The target is a Fermi velocity of 6.93 ×10⁵ m/s for PdTe2 (CdI2 type), within 0.03 ×10⁵ m/s. The corresponding biaxial strain in the (0001) plane is located by a sequence of PBEsol calculations in the unnamed plane-wave code. The set of settings at which runs are possible is limited to -2.4, -1.2, 0, +1.2 and +2.4 %.

The initial run is made at 0 % and yields 6.66 ×10⁵ m/s.

This is below the target. To establish which way the value changes, a second run is made at +2.4 %, with the result 6.40 ×10⁵ m/s.

A linear estimate from the last two runs gives about -2.5 %. Since -2.4 % is the nearest available setting, it is used next, yielding 6.95 ×10⁵ m/s.

The target, 6.93 ×10⁵ m/s, is thus reached within the tolerance after three runs.